## Which of the crystals of four elements has the wanted formation energy

The task is to find, among 12 crystals of four elements, one with a formation energy of -1.47 eV/atom, within 0.08 eV/atom. Candidates are calculated one by one with PBEsol in SIESTA.

Below are the candidates with their mean nearest-neighbour distance, taken from earlier calculations.

| candidate | mean nearest-neighbour distance (Å) |
|---|---|
| TaSnPbC (P3m1) | 2.318 |
| Mg3Si2GeN6 (P31m) | 1.813 |
| NaGaSnS4 (I-4) | 2.394 |
| SiGe2PbO8 (P2) | 1.849 |
| CdHgSn2Te4 (Cm) | 2.872 |
| ZnCdWO4 (Pmc2_1) | 2.029 |
| TaSi3Ge3C (Cm) | 2.117 |
| Li2Ga2TeSe3 (Fmm2) | 2.486 |
| HfTi2NiSi4 (Pm) | 2.428 |
| YScIn2N4 (I-4m2) | 2.271 |
| LiAgBi2O6 (R3) | 2.175 |
| MgZnSi2O6 (Cm) | 1.711 |

For crystals of four elements, mean nearest-neighbour distance and formation energy mostly rise together in earlier results. A larger mean nearest-neighbour distance thus points to a higher formation energy. This rule is limited to crystals of four elements.

MgZnSi2O6 is calculated first and gives -2.62 eV/atom. This is too low. The next candidate should have a larger mean nearest-neighbour distance. TaSi3Ge3C, at 2.117 Å, gives 0.37 eV/atom. A linear estimate from the last two results points to a mean nearest-neighbour distance of about 1.867 Å. The closest candidate left is SiGe2PbO8, with 1.849 Å. Its result is -1.64 eV/atom. Too low. Next comes ZnCdWO4, whose mean nearest-neighbour distance is larger at 2.029 Å. Its result is -1.48 eV/atom. This is within the tolerance. The search is complete.